The aim was to find the share of Te replaced by Se at which the mean nearest-neighbour distance of BiSbTe3 (single layer) reached 2.9080 Å, within 0.0200 Å. Calculations with PBEsol in GPAW 26.7.0 were used. Runs were possible only at 0, 16.7, 66.7, 83.3 and 100 %.

At 83.3 %, the first run gave 2.8563 Å.

The value was below the target. With a single run the direction was unknown, so a second run followed at 66.7 %, giving 2.8642 Å.

The result moved toward the target but fell short. A run further on, at 0 %, gave 3.0310 Å.

With the target between the values at 0 % and 66.7 %, the next setting was 16.7 %. It returned 2.9652 Å.

No available setting satisfied the tolerance. The two neighbouring runs, 16.7 % and 66.7 %, enclosed 2.9080 Å between them. The nearer result belonged to 66.7 % (2.8642 Å), and linear interpolation indicated about 45 %.